We determine the biaxial strain in the (11-20) plane at which the band gap of BaTiO3 (R3m) reaches 2.328 eV to within 0.020 eV, using PBEsol calculations in the unnamed code. Runs are available exclusively at -1.6, -0.8, 0, +0.8 and +1.6 %, and no intermediate settings were examined.

At +0.8 %, the first run returns 2.379 eV.

As the result lies above the target and the direction of change is not yet known, a second calculation is carried out at -0.8 %. It gives 2.195 eV.

The last two runs, joined by a straight line, indicate a setting of about +0.36 %. The nearest available choice is 0 %, returning 2.315 eV.

The result agrees with 2.328 eV to within the tolerance, so the search ends here, after three runs in total.